**Finding the thickness of a film with (0001) faces that gives Ag (hcp) a chosen mean nearest-neighbour distance**

At what thickness of a film with (0001) faces does the mean nearest-neighbour distance of Ag (hcp) reach 2.8418 Å, to within 0.0020 Å? We answer this with calculations using EAM in LAMMPS. Calculations are possible at 4.8, 9.6, 14.4 and 19.1 Å, but not at any setting in between.

We start at 19.1 Å, which gives 2.8784 Å.
At the extreme setting the value is too high. With no setting further out to try, the search has to continue on the opposite side, and 14.4 Å is the next candidate. Its result is 2.8741 Å.
That moved the value the right way, though not far enough. Going further, to 9.6 Å, gives 2.8656 Å.
We are getting closer but have not yet reached the target. A run further on, at 4.8 Å, gives 2.8430 Å.
That is within the tolerance, so the search finishes after four runs.